The search asks which of 12 crystals that contain silicon has a density of 8.21 g/cm³, within 0.20 g/cm³. The density is calculated with PET-OMAD-S in UPET 0.3.1, one candidate at a time.

The table below gives the mean atomic mass of each candidate, which was already known before the search began.

```
candidate     structure  mean atomic mass (u)
ZrSiC2             P3m1                 35.83
NiPt3Si8          Pm-3m                 72.38
PtSi2          fluorite                 83.75
Si3Sn             I-42d                 50.74
Zr2Ru3MoSi3        Amm2                 73.98
Si4C                R3m                 24.87
ZrTaSi2            Amm2                 82.09
AlSi               Cmmm                 27.53
Si3Ge5               Pm                 55.93
HfSi2GeSn2N8         Pm                 46.91
Si2Sn                Cm                 58.29
Si4Ge3Sn             Pm                 56.12
```

Since earlier results for crystals that contain silicon show that those with a higher mean atomic mass mostly also have a higher density, the mean atomic mass served as a guide in choosing the next candidate. For ZrSiC2, the first crystal tried, the result is 4.51 g/cm³. To bring the value up, the search turns to NiPt3Si8, which has a higher mean atomic mass of 72.38 u. Its result is 7.92 g/cm³. Drawing a straight line through the two most recent results places the target near a mean atomic mass of 75.49 u. The nearest remaining candidate is Zr2Ru3MoSi3 (73.98 u), which yields 8.23 g/cm³. With this the search ended, since this crystal meets the target of 8.21 g/cm³, after three runs in total.